The aim was to find the pressure at which the band gap of MgSn3O4 (P4mm) reached 1.106 eV, within 0.020 eV. This was done with rev-vdW-DF2 calculations in VASP. The calculations were restricted to the settings 0, 0.5, 1 and 1.5 GPa, and no other values were accessible.

The first run, at 0 GPa, gave 1.214 eV. At the outermost setting the value was too high. This left the settings on one side only, and of these 0.5 GPa was taken next. It gave 1.093 eV. This met the target within the tolerance, which concluded the search.